**The minimum direct gap of BaF2 (fluorite) as a function of biaxial strain in the (110) plane**

The aim was to find the biaxial strain in the (110) plane at which the minimum direct gap of BaF2 (fluorite) came to 6.76 eV, within 0.01 eV. The runs used PBE in SIESTA 5.4.2. Only a fixed set of settings was available for the simulations: -3, -2, -1 and 0 %.

Starting at −1 %, the calculation returned 6.79 eV. The value was above the target, but one run gave no direction, so the next was made at −2 %, giving 6.82 eV. The last two runs, joined by a straight line, pointed to roughly 0.0 %. At 0 %, the closest setting on offer, the result was 6.76 eV. This result fell within the tolerance, so no further runs were needed. In all, the search took three runs.